Finding a target change in volume per atom among point defects in crystals that contain arsenic

This section looks for a change in volume per atom of 2.330 %, within 0.100 %, among 13 point defects in crystals that contain arsenic. We compute the change in volume per atom of each candidate separately, with r2SCAN in the unnamed code.

The table below gives the distance to the site's neighbours of every candidate. These values come from earlier calculations.

```
candidate	crystal structure	defect	mean distance to neighbours (Å)
Zn2Ge2As3P	C2	Bi-doped, cell of 32 atoms	2.72
MgRh6As4	P-6m2	Fe-doped, cell of 33 atoms	2.35
ZnIn2SnAs4	I-42m	Cd-doped, cell of 32 atoms	2.63
Al5GaAs6	Pmm2	Se-doped, cell of 48 atoms	2.56
AlGa7As8	Pm	Te-doped, cell of 32 atoms	2.70
AlInAsP	Pmm2	Te-doped, cell of 32 atoms	2.79
Al2In3As5	R3m	Pb-doped, cell of 40 atoms	2.75
Al7GaAs8	P-4m2	Mg-doped, cell of 32 atoms	2.56
CdGeAs2	I-42d	Zn-doped, cell of 40 atoms	2.50
AlGa2In2As5	R3m	Cd-doped, cell of 40 atoms	2.61
Ga4Sb2AsP	Pm	S-doped, cell of 32 atoms	2.50
CuAsS	Pnma	Te-doped, cell of 24 atoms	2.55
Ta4As3P	C2	Si-doped, cell of 32 atoms	2.59
```

Earlier results for point defects in crystals that contain arsenic show that those with a larger distance to the site's neighbours mostly have a larger change in volume per atom. This guides the choice of candidate.

The search begins with Mg-doped Al7GaAs8, which gives a change in volume per atom of 0.967 %. The value falls short of the target. A larger distance to the site's neighbours is called for. Te-doped AlGa7As8 has 2.70 Å and gives 2.381 %. This is the crystal that was looked for. The search took two runs.